We look for a crystal with a Debye temperature of 102.4 K, allowing 20.0 K, among 12 crystals of space group Pm. One candidate at a time is calculated with MACE-MPA-0 in MACE 0.3.16. Previous calculations provide the mean nearest-neighbour distance of each candidate. They are listed in the table below.

```
candidate,mean nearest-neighbour distance (Å)
Ni2Pd2SiGe3,2.39
CoPd3Si4,2.37
Bi2Sb2Te3Se3,2.78
Si4Sn3C,2.25
ZrSi2GeO8,1.85
AlGa2InSb3P,2.56
Mg3Zn2CdO6,2.01
CrCo2NiB4,1.97
MgZnCdHgSe4,2.57
Nb3Ni4WSi4,2.41
La3Lu4YO12,2.23
TiNi2PdGe4,2.45
```

Within crystals of space group Pm, the Debye temperature has mostly been lower where the mean nearest-neighbour distance is larger, according to earlier results. This rule, limited to crystals of space group Pm, steers the choice of candidates. First calculated is Mg3Zn2CdO6, and the result is 415.2 K. Because this is too high, we try Nb3Ni4WSi4, which has a larger mean nearest-neighbour distance (2.41 Å), and obtain 483.7 K. With Nb3Ni4WSi4 the value moved away from the target. The mean nearest-neighbour distance is a useful guide but not a complete one, so we continue. Since the result lies above the target, we turn to a crystal with a larger mean nearest-neighbour distance. This is MgZnCdHgSe4, at 2.57 Å, and it gives 191.0 K. That is too high, so the next candidate has a larger mean nearest-neighbour distance: Bi2Sb2Te3Se3, with 2.78 Å. It gives 106.9 K. This is close enough to 102.4 K, so this crystal is the answer to the search.